# Search over biaxial strain in the (0001) plane for a target mean nearest-neighbour distance in CrMoN2 (P6_3/mmc)

At which biaxial strain in the (0001) plane does the mean nearest-neighbour distance of CrMoN2 (P6_3/mmc) come to 2.078 Å, within 0.001 Å? CHGNet 0.3.0 calculations in the chgnet package were used to find out. Only the settings 0, +1.2, +2.4 and +3.6 % were available for runs.

At 0 %, the initial run yielded 2.074 Å.

The last result was too low. The next setting, +1.2 %, was chosen on the side indicated by the fact that stretching a crystal usually moves its atoms apart. It gave 2.078 Å. The result met the target of 2.078 Å within the tolerance, so no further runs were made.